**A search among crystals that contain germanium for a chosen minimum direct gap**

Which of 10 crystals that contain germanium has a minimum direct gap of 0.92 eV, within 0.03 eV? To find out, the minimum direct gap is calculated with G0W0@PBEsol in VASP for one candidate at a time. The atomic positions and cell shapes had already been relaxed with r2SCAN+rVV10 before the present calculations.

The table below gives the mean atomic mass of each candidate, which is known beforehand.

| candidate | structure | mean atomic mass (u) |
|---|---|---|
| GeSnTeSe | Pm | 99 |
| Ca2GeSnF8 | P4mm | 35 |
| Ge4TeSe3 | P2_1/m | 82 |
| AlGeTe3 | P-31m | 96 |
| InGeTe3 | P-31m | 114 |
| GeSnSe2 | Pmn2_1 | 87 |
| Ge2Bi2Te5 | P-3m1 | 133 |
| Ge3PbSe4 | Pm | 93 |
| GeSnSeS | P2_1/m | 76 |
| ScGe2BiTe5 | P3m1 | 115 |

For crystals that contain germanium, earlier results indicate that the minimum direct gap is mostly smaller where the mean atomic mass is higher. The choice of candidates follows this trend.

Starting with GeSnSeS, we obtain a minimum direct gap of 1.32 eV. Since the value is too high, we choose Ge4TeSe3, which has a higher mean atomic mass of 82 u. The calculation yields 0.95 eV. This value lies within the tolerance of the target, so this crystal is the one we were looking for.